The aim here is to find the biaxial strain in the (100) plane at which the volume per atom of LiNi3Cu3Sn (Amm2) reaches 12.00 Å³ within 0.02 Å³, using PBEsol calculations in VASP. Runs are available at -2.4, -1.6, -0.8 and 0 % and at no other settings, which means the setting in question can only be one of these.

At 0 %, the first value obtained is 12.13 Å³. It is known that stretching a crystal usually gives it more volume. With the current value too high, this pointed the search toward -0.8 %, and the run there gave 12.00 Å³. The result is within the tolerance of the target, which concludes the search.